This search looks for a crystal with a change in volume per atom of 1.0 %, within 0.2 %, among 13 lutetium-doped crystals that contain oxygen. Each candidate is calculated separately with PBEsol as implemented in VASP. For each candidate, the distance to the site's neighbours from earlier calculations is given in the following table.

```json
[
  {"candidate": "Sr2NiTeO6", "crystal structure": "I4/m", "defect": "Lu-doped, cell of 30 atoms", "mean distance to neighbours (Å)": 2.49},
  {"candidate": "LaCeO2", "crystal structure": "R-3m", "defect": "Lu-doped, cell of 28 atoms", "mean distance to neighbours (Å)": 2.33},
  {"candidate": "IrO2", "crystal structure": "P4_2/mnm", "defect": "Lu-doped, cell of 24 atoms", "mean distance to neighbours (Å)": 2.12},
  {"candidate": "SrO", "crystal structure": "rock salt", "defect": "Lu-doped, cell of 32 atoms", "mean distance to neighbours (Å)": 2.32},
  {"candidate": "La2TaNbO8", "crystal structure": "P2", "defect": "Lu-doped, cell of 24 atoms", "mean distance to neighbours (Å)": 2.38},
  {"candidate": "BaO2", "crystal structure": "I4/mmm", "defect": "Lu-doped, cell of 24 atoms", "mean distance to neighbours (Å)": 2.53},
  {"candidate": "YNbO4", "crystal structure": "P2/c", "defect": "Lu-doped, cell of 24 atoms", "mean distance to neighbours (Å)": 2.30},
  {"candidate": "ZrO2", "crystal structure": "P4_2/nmc", "defect": "Lu-doped, cell of 24 atoms", "mean distance to neighbours (Å)": 2.23},
  {"candidate": "Al2O3", "crystal structure": "R-3c", "defect": "Lu-doped, cell of 40 atoms", "mean distance to neighbours (Å)": 2.15},
  {"candidate": "Ba2ZrSnO6", "crystal structure": "P4/mmm", "defect": "Lu-doped, cell of 30 atoms", "mean distance to neighbours (Å)": 2.83},
  {"candidate": "La2YAlO6", "crystal structure": "R-3", "defect": "Lu-doped, cell of 40 atoms", "mean distance to neighbours (Å)": 2.18},
  {"candidate": "In2O3", "crystal structure": "R-3c", "defect": "Lu-doped, cell of 30 atoms", "mean distance to neighbours (Å)": 2.23},
  {"candidate": "Ba2HfO4", "crystal structure": "I4/mmm", "defect": "Lu-doped, cell of 35 atoms", "mean distance to neighbours (Å)": 2.16}
]
```

For lutetium-doped crystals that contain oxygen, earlier results indicate that the change in volume per atom is mostly smaller where the distance to the site's neighbours is larger. This trend is used to select the next candidate. The first calculation, for Lu-doped YNbO4, gives -1.2 %. This is below the target, so a crystal with a smaller distance to the site's neighbours is taken next: Lu-doped IrO2, with a distance to the site's neighbours of 2.12 Å. It gives 3.6 %. This is above the target, so a crystal with a larger distance to the site's neighbours is taken next: Lu-doped ZrO2, with a distance to the site's neighbours of 2.23 Å. It gives 0.9 %. This meets the target within the tolerance, and the crystal sought is thus identified.